Finding the strain along [100] under uniaxial stress at which Ti3TaSi4 (Pmmm) reaches a target uniaxial stress

At what strain along [100] under uniaxial stress is the uniaxial stress of Ti3TaSi4 (Pmmm) −2.833 GPa, to within 0.300 GPa? We find out with LDA calculations in VASP 6.6.1. Runs are possible only at -1.6, -0.8, +0.8 and +1.6 %.

At +0.8 %, the first result is 1.242 GPa. The current result is too high. It is known that more stretching needs more tensile stress. This points to −0.8 %, which gives −1.304 GPa. The last two runs, joined by a straight line, point to about −1.76 %. The next run, at −1.6 %, the nearest available setting, gives −2.680 GPa. This lies within the tolerance, so the search ends after three runs.